Among 12 crystals that contain antimony, I look for a maximum zone-centre phonon frequency without LO shift of 489.28 cm⁻¹ within 20.00 cm⁻¹. Each candidate is calculated in turn with PET-MAD-S 1.6 in UPET.

The mean atomic mass is already known for every candidate and is listed below.

| candidate | mean atomic mass (u) |
|---|---|
| Bi2Sb2Te5Se (Pm) | 137.8 |
| AuSbTe2 (R3m) | 143.5 |
| Ba3Mg2Ta3Sb10 (Amm2) | 123.4 |
| Al5Ga3Sb4As4 (Cm) | 70.7 |
| InBSbN (Pmm2) | 65.3 |
| GaSbAs2 (P-4m2) | 85.3 |
| Al4In4Sb3AsP4 (R3m) | 70.7 |
| AlGa2InSb4 (R3m) | 96.0 |
| InAu3Sb2 (I4/mmm) | 158.2 |
| GaBSbAs (Pmm2) | 69.3 |
| Ga3InSb2As2 (P3m1) | 89.7 |
| In5Sb2AsN2 (C2) | 92.1 |

Among crystals that contain antimony, a higher mean atomic mass has mostly gone with a lower maximum zone-centre phonon frequency without LO shift in earlier results, and I rely on this to choose among the candidates. I begin with Ba3Mg2Ta3Sb10 and find a maximum zone-centre phonon frequency without LO shift of 257.71 cm⁻¹. Since the value is too low, the next candidate should have a lower mean atomic mass. I take In5Sb2AsN2 (92.1 u), which yields 482.10 cm⁻¹. This crystal is the one sought, as its value is close enough to 489.28 cm⁻¹ to meet the tolerance.